Determination of the pressure that yields a target minimum direct gap in CS2 (rutile)

For CS2 (rutile), the pressure is sought that yields a minimum direct gap of 5.121 eV, with a tolerance of 0.100 eV. Answers are obtained from evGW0@r2SCAN calculations carried out with VASP. Prior to these calculations, all structures had been relaxed using HSE06+D3. In the present work, only the settings 0, 2, 4 and 6 GPa were accessible to calculation.

A first calculation is made at 0 GPa, giving 6.418 eV.

A result that is too high at the outermost setting leaves only one direction open. The subsequent run therefore used 4 GPa, for which the value was 4.627 eV.

A straight line through the last two runs reaches the target at approximately 2.9 GPa. The nearest available setting, 2 GPa, gives 5.176 eV.

The value thus meets the target of 5.121 eV within the stated tolerance, and the search ends here after three runs.